Finding the biaxial strain in the (001) plane that gives Sr2TiRuO6 (P4/mmm) the wanted mean nearest-neighbour distance

Goal: find the biaxial strain in the (001) plane at which Sr2TiRuO6 (P4/mmm) has a mean nearest-neighbour distance of 2.0977 Å, give or take 0.0010 Å. Method: r2SCAN in the unnamed code. Calculations were possible at -1.2, 0, +1.2 and +2.4 %, and at no other settings.

The first calculation, at 0 %, gives 2.1105 Å.

The value so far is too high. Since stretching a crystal usually moves its atoms apart, the next run goes to -1.2 %, which gives 2.0979 Å.

This one is inside the tolerance, and the search ends with two runs.